## Finding the biaxial strain in the (001) plane that gives MgZnCdO3 (Cm) the wanted density

At which biaxial strain in the (001) plane does the density of MgZnCdO3 (Cm) reach 5.115 g/cm³, within 0.010 g/cm³? We answer this with PBE calculations in VASP. The workflow accepts only -3, -1.5, 0, +1.5 and +3 % as settings, so the answer has to come from this list.

We begin with 0 %, which gives 5.041 g/cm³.

The current value is too low. Physics tells us that stretching a crystal usually lowers its density. On that basis we pick -1.5 % next and get 5.116 g/cm³.

This lies within the tolerance, so the search stops here after two runs.

Between the runs, an interpolation puts exactly 5.115 g/cm³ at about -1.48 %.